## MoS2 (P6_3/mmc): the biaxial strain in the (0001) plane that gives the wanted density

At which biaxial strain in the (0001) plane does the density of MoS2 (P6_3/mmc) come to 5.291 g/cm³, within 0.020 g/cm³? This is determined with LDA in VASP. Calculations are available for -2, -1, 0, +1 and +2 % only.

Starting at 0 %, a value of 5.212 g/cm³ is obtained. It is known that stretching a crystal usually lowers its density. As the current value is too low, -1 % is run next and gives 5.293 g/cm³. This result lies within the tolerance, so no further runs are made. Interpolation between the runs places exactly 5.291 g/cm³ at about -0.98 %.